To find which of 13 crystals that contain magnesium reaches a minimum direct gap of 1.95 eV, to within 0.10 eV, the candidates go through LDA calculations in SIESTA 5.4.2 one at a time. The structures themselves come from an earlier relaxation with r2SCAN. The following table lists the known mean atomic mass of each candidate.

<table>
<tr><th>candidate</th><th>structure</th><th>mean atomic mass (u)</th></tr>
<tr><td>Mg2Si</td><td>antifluorite</td><td>26</td></tr>
<tr><td>Mg3Zn2O5</td><td>C2/m</td><td>28</td></tr>
<tr><td>Mg2GeSnO4</td><td>Cm</td><td>38</td></tr>
<tr><td>Mg5Hg3SeS7</td><td>P3m1</td><td>64</td></tr>
<tr><td>MgCd4Te4S</td><td>Cm</td><td>102</td></tr>
<tr><td>Mg2Zn3O5</td><td>Imm2</td><td>32</td></tr>
<tr><td>Mg4Cl5F3</td><td>P-43m</td><td>28</td></tr>
<tr><td>MgZnSn4O10</td><td>Amm2</td><td>45</td></tr>
<tr><td>MgZn2Cd3O6</td><td>P31m</td><td>49</td></tr>
<tr><td>Mg2CdGeO4</td><td>Cm</td><td>37</td></tr>
<tr><td>MgHfAl2O6</td><td>R32</td><td>35</td></tr>
<tr><td>Mg2SbN3</td><td>Cmc2_1</td><td>35</td></tr>
<tr><td>CsMg4AsN2</td><td>P4/mmm</td><td>42</td></tr>
</table>

Earlier results for crystals that contain magnesium show that those with a higher mean atomic mass mostly have a smaller minimum direct gap. This guides the choice of the next candidate. Calculated first, Mg2Zn3O5 yields a minimum direct gap of 1.59 eV. The value falls short, which calls for a lower mean atomic mass. Next comes Mg2Si, with 26 u, and it yields 1.90 eV. The value lies within the tolerance, which makes this crystal the answer to the search.